### Which pressure brings TaCrAlC (P-3m1) to the wanted lattice parameter a

Here is how I looked for the pressure that brings the lattice parameter a of TaCrAlC (P-3m1) to 2.905 Å, within 0.004 Å. All runs used PBEsol in GPAW. For the setting itself, the options are limited to 0, 5, 10, 15 and 20 GPa.

The first run, at 0 GPa, gave 2.969 Å. With the current value too high, and given that pressure usually shortens the lattice parameters, the sensible next step was 5 GPa. It produced 2.946 Å. The last two runs, joined by a straight line, point to roughly 13.9 GPa. I used 15 GPa, the closest available, and it gave 2.906 Å. With that, the target of 2.905 Å is met within the tolerance, and the search is done.